One candidate at a time, PBE runs in VASP look for a crystal among 17 crystals that contain magnesium with a density of 5.984 g/cm³, within 0.100 g/cm³. Each candidate's mean atomic mass is known beforehand and listed below.

| candidate | structure | mean atomic mass (u) |
|---|---|---|
| MgCd2GeO4 | Amm2 | 48 |
| MgSn4Se2S3 | Cm | 75 |
| SrMg2P2 | P-3m1 | 40 |
| MgSnSeS | P4/mmm | 64 |
| Ca2MgPdPt | Imm2 | 81 |
| Mg2BeHg2Te5 | R3m | 110 |
| MgSc6HfO12 | C2 | 33 |
| MgCdW2O8 | P2 | 53 |
| Mg2Cd3Hg3S8 | P222 | 78 |
| Mg3Zn2CdHg2Te8 | C2 | 109 |
| Mg2Mn4SeS5 | P3m1 | 42 |
| MgZn2GeO4 | Cm | 36 |
| Mg4SO3 | Pm-3m | 22 |
| MgZn6CdO8 | Pm | 41 |
| Mg2ZnCdSe4 | P4mm | 68 |
| Mg2SiGeN4 | P2_1 | 26 |
| Mg2Ge | antifluorite | 40 |

Earlier results for crystals that contain magnesium show that a higher mean atomic mass mostly goes with a higher density, which guides the choice.

The search starts with Mg2ZnCdSe4, which gives 5.272 g/cm³. Since the result falls short of the target, the next candidate is chosen with a higher mean atomic mass. This is Ca2MgPdPt, with a mean atomic mass of 81 u, and its calculation yields 5.924 g/cm³. This crystal is the one the search was looking for.